The share of Zn replaced by Cd is sought at which the volume per atom of HgZnTe2 (Cm) comes to 33.27 Å³, to within 0.20 Å³. Runs use MACE-MPA-0 with MACE. The entries for this crystal cover 0, 33.3, 66.7 and 100 % and no other settings.

At 33.3 %, the starting point, the result is 34.38 Å³. The value lies above the target, and a probe at 0 % follows to find the direction. It returns 33.15 Å³. The result lies within the tolerance, and the search stops here.